This search concerned the biaxial strain in the (0001) plane needed for SiO2 (P6_222) to reach a volume per atom of 13.92 Å³, within 0.02 Å³. The volume per atom was calculated with PBE, using Quantum ESPRESSO 7.5. Only the settings -2, -1, 0, +1 and +2 % were available for the runs.

The first value obtained, at +2 %, was 14.18 Å³. Because stretching a crystal usually gives it more volume, and the value obtained so far was too high, the appropriate next setting was 0 %. It gave 13.97 Å³. Continuing in the same direction as the last step, a run at -1 % gave 13.85 Å³. No setting met the tolerance. The neighbouring settings -1 % and 0 % bracketed the target of 13.92 Å³, and the nearer result came from 0 %, at 13.97 Å³. Linear interpolation between them placed the target at about -0.4 %.